## Finding the pressure that gives KHf2BiO6 (Pmm2) a target lattice parameter c

For KHf2BiO6 (Pmm2), we search for the pressure that gives a lattice parameter c of 4.096 Å within 0.004 Å, using PBEsol in GPAW. For this question, the data set offers runs at 0, 2.5, 5, 7.5 and 10 GPa and nowhere else.

At 0 GPa, the first calculation yields 4.156 Å.

The value so far is too high. Since pressure usually shortens the lattice parameters, the search moves to 5 GPa, which gives 4.116 Å.

The last two runs, joined by a straight line, point to about 7.5 GPa. The closest available setting, 7.5 GPa, gives 4.098 Å.

That matches the target of 4.096 Å within the tolerance, and the search ends after three runs.

This table collects the runs described so far and keeps their order of execution.

```json
[
  {"pressure (GPa)": 0, "c (Å)": 4.156},
  {"pressure (GPa)": 5, "c (Å)": 4.116},
  {"pressure (GPa)": 7.5, "c (Å)": 4.098}
]
```